Finding a crystal with a given density among crystals that contain carbon

Which of 11 crystals that contain carbon has a density of 13.7 g/cm³, within 0.4 g/cm³? We calculated the density one candidate at a time with r2SCAN in VASP.

The mean atomic mass, already known for every candidate, is listed below.

```
candidate          mean atomic mass (u)
Cr2C (I4/mcm)                        39
HfTaNbC3 (P3m1)                      81
Hf4CN3 (C2/m)                        96
TaRuWC (P-6m2)                      119
YCoC2 (Amm2)                         43
Ti7C3N4 (I4mm)                       31
Ti4VC2N3 (R3m)                       31
ZnBC (P-6m2)                         29
SrTe2C2N2 (C2/c)                     56
Ta2Si3Ge3C2 (R3m)                    69
HfMoC2 (R-3m)                        75
```

Earlier results for crystals that contain carbon show that those with a higher mean atomic mass mostly have a higher density, which guides the choice among these candidates.

The first candidate is SrTe2C2N2, whose density comes out as 3.9 g/cm³. Since the result is too low, we chose TaRuWC, whose mean atomic mass is higher at 119 u, and obtained 14.9 g/cm³. Since the result is too high, we chose Hf4CN3, whose mean atomic mass is lower at 96 u, and obtained 13.6 g/cm³. That is close enough to the target, 13.7 g/cm³, and the search ends with this crystal after three runs.